The task is to find, among 17 crystals that contain calcium, a crystal whose bulk modulus is 58.84 GPa, allowing a deviation of 5.00 GPa. We calculate the candidates one after another with PBEsol in the unnamed code.

We start from earlier calculations, which provide the formation energy of each candidate. The following table summarizes them.

```
candidate             formation energy (eV/atom)
Sr2CaF6 (Immm)                            -3.947
CaLiBi (P4/nmm)                           -0.829
CaAlAsO (P6_3mc)                          -1.875
CaIr2O6 (P-31m)                           -1.313
SrCaTi2O6 (Fm-3m)                         -3.219
Ca3NbO4 (Pm-3m)                           -2.548
CaPd5 (P6/mmm)                            -0.335
CaSnS2 (Cmmm)                             -1.347
Ca3GeP (Pm-3m)                            -0.587
CaCr2O4 (I4_1/amd)                        -2.284
SrCaSn2O6 (Fm-3m)                         -2.214
CaSO4 (Pmn2_1)                            -2.280
CaMg2 (P6_3/mmc)                          -0.120
CaMg5N4 (C2)                              -0.766
SrCaMg4Sb4 (P2/m)                         -0.742
Ca6AuSiN2 (Fm-3m)                         -0.754
Ba2Ca3As2O2 (I4/mmm)                      -1.826
```

Earlier results for crystals that contain calcium show that those with a higher formation energy mostly have a lower bulk modulus. We use this trend to guide our choice. Our starting candidate is CaLiBi, whose bulk modulus is found to be 34.51 GPa. We are below the target, so we look for a lower formation energy. The choice falls on CaSnS2, with -1.347 eV/atom, which gives 61.44 GPa. This crystal therefore meets the target of 58.84 GPa, and the search is complete. It took two runs.